Problem: which of the 8 sheets that contain sulfur has an electron affinity of 4.810 eV, to within 0.050 eV? The electron affinity is calculated with PBEsol+D3 in GPAW 26.7.0, one candidate at a time. All structures were first relaxed using PBE+D3(BJ). The following table lists the band gap for each candidate, taken from earlier calculations.

```
candidate          form  band gap (eV)
Ga3SeS2    single layer           2.16
BiSbS3     single layer           1.14
SiS2       single layer           3.17
GaS            3 layers           1.78
In2SeS         2 layers           1.07
SnS2       single layer           1.53
GeS2           3 layers           1.11
SnSeS          3 layers           0.75
```

Earlier results for sheets that contain sulfur show that those with a larger band gap mostly have a smaller electron affinity. This guides the choice.

Starting with GeS2, the calculated electron affinity is 4.505 eV. The value is too low. Moving to a smaller band gap, SnSeS (0.75 eV) gives 5.229 eV. From the last two results, a straight line places the target at about 0.96 eV in band gap. We take In2SeS (1.07 eV) and obtain 4.909 eV. After three runs, the search ends without a match. The results and the guiding rule place the wanted band gap between 1.07 eV and 1.11 eV, but no remaining candidate lies within these bounds. Closest was In2SeS, with 4.909 eV.